It was to be determined which of 10 crystals of space group Cmmm has a density of states near the Fermi level of 0.734 states/eV per atom within 0.020 states/eV per atom. Candidates were calculated one after the other using VASP 6.6.1 at the r2SCAN+rVV10 level. All structures had been relaxed previously, using r2SCAN. The table below gives the previously known mean atomic mass of each candidate.

| candidate | mean atomic mass (u) |
|---|---|
| Y3ZrN4 | 52 |
| YScGa2N4 | 41 |
| TaVO4 | 49 |
| Y3HfN4 | 63 |
| HfWO4 | 71 |
| HfSi | 103 |
| TiTaO4 | 49 |
| TaWSi4 | 80 |
| TiMo | 72 |
| Y3TiN4 | 46 |

The selection is guided by earlier results for crystals of space group Cmmm, in which a higher mean atomic mass mostly went with a higher density of states near the Fermi level.

For TiTaO4, calculated first, the result was 0.424 states/eV per atom.

The value falls short of the target. Accordingly, HfWO4, whose mean atomic mass is higher at 71 u, was calculated next and yielded 0.739 states/eV per atom.

The search was concluded with HfWO4, whose value of 0.739 states/eV per atom meets the target of 0.734 states/eV per atom. Altogether, two runs were needed.